I tried to determine the biaxial strain in the (001) plane at which Fe4AsP (P4mm) reaches a maximum atomic spin moment of 2.03 μB, allowing a deviation of 0.02 μB. All runs were done with PBEsol in VASP. Runs were possible only at -2.4, -1.2, 0, +1.2 and +2.4 %, so I had to choose from these values.

The first calculation was at 0 %, and the result was 1.92 μB. Since the result was too low and a single run did not show the direction, I ran a second calculation at -2.4 %, which gave 1.69 μB. I drew a straight line through my last two results, which crosses the target near +1.1 %. The nearest setting available was +1.2 %, giving 2.03 μB. The result is within the tolerance, which ended the search after three runs.